Calculations with PBE in Quantum ESPRESSO were used to find the pressure at which the mean nearest-neighbour distance of LiScF4 (R-3m) is 2.085 Å, within 0.003 Å. Only 0, 2.5, 5 and 7.5 GPa can be run, and nothing in between.

At 0 GPa the result is 2.120 Å. The last value is too high, and pressure usually brings the atoms closer together. The next setting is therefore 5 GPa, with a result of 2.085 Å. That is within the tolerance of the target, so the search stops here after two runs.